One candidate at a time, the mean nearest-neighbour distance is calculated with LDA in SIESTA until one of 12 crystals that contain tellurium gives 1.557 Å within 0.020 Å. Listed below, the mean atomic mass of every candidate, known beforehand.

```
candidate    structure  mean atomic mass (u)
Zr3Te2S            R32                 93.49
In8Te3Se3S2         Pm                100.15
Hf2W2Te6SeS         Pm                133.44
Cd2Sn2TeS3        Pmmm                 85.75
Mg2Sc2Te2S3      P-3m1                 54.43
ZrMoTe2Se2          Pm                100.05
Ge2SbAsTe5        P3m1                108.88
GeSnTeSe            Pm                 99.48
CuTeCN          P6_3mc                 54.29
AlGaTeSe2          R3m                 76.45
HgSn3Te3Se        Amm2                127.31
ZrTe3           P2_1/m                118.51
```

Guide for the search: in crystals that contain tellurium, earlier results pair a higher mean atomic mass mostly with a larger mean nearest-neighbour distance. First run on AlGaTeSe2: 2.597 Å. A lower mean atomic mass should lower the result. Candidate CuTeCN (54.29 u) gives 1.568 Å. CuTeCN meets the target with 1.568 Å, after two runs.